The aim here is to find the biaxial strain in the (001) plane at which the product of resistivity and mean free path of Ag (fcc) equals 8.26 ×10⁻¹⁶ Ω m² to within 0.01 ×10⁻¹⁶ Ω m². The calculations use PW91 as implemented in Elk. Before these calculations, all structures were relaxed with PBEsol. Calculations are available only at -3, -2, -1 and 0 %.

Beginning at 0 %, the calculation returns 8.35 ×10⁻¹⁶ Ω m². A value that is too high at the extreme setting of the range leaves only one direction open. The search continued with −2 % and obtained 8.31 ×10⁻¹⁶ Ω m². This moved toward the target without reaching it. Continuing in the same direction to −3 % gives 8.26 ×10⁻¹⁶ Ω m². The value falls within the tolerance, which ends the search after three runs.